Setting the pressure to hit a target density for Ge2TeS (Cm)

I looked for the pressure at which Ge2TeS (Cm) has a density of 5.45 g/cm³, within 0.05 g/cm³. The runs used r2SCAN in VASP. We can only run it at 0, 2, 4, 6 and 8 GPa.

The starting point was 0 GPa, which gave 5.11 g/cm³. The value so far is too low. We know that pressure raises the density. So I tried 4 GPa next. It gives 5.67 g/cm³. Drawing a straight line through the last two points gives about 2.4 GPa. The closest I could run was 2 GPa, which gave 5.43 g/cm³. This lies within the tolerance of the target. The search took three runs.